We want to find the biaxial strain in the (0001) plane at which the volume per atom of CdZnS2 (R3m) reaches 21.92 Å³, within 0.04 Å³. We answer this with calculations using PET-OMAD-S in UPET. Only the following settings are possible for the runs: -3, -2, -1 and 0 %.

The first run is at -2 %. It gives 21.34 Å³. The result was too low, so the setting had to change. From physics, stretching a crystal usually gives it more volume. This points to 0 %, which gave 21.89 Å³. So the target of 21.92 Å³ is met within the tolerance. It took two runs.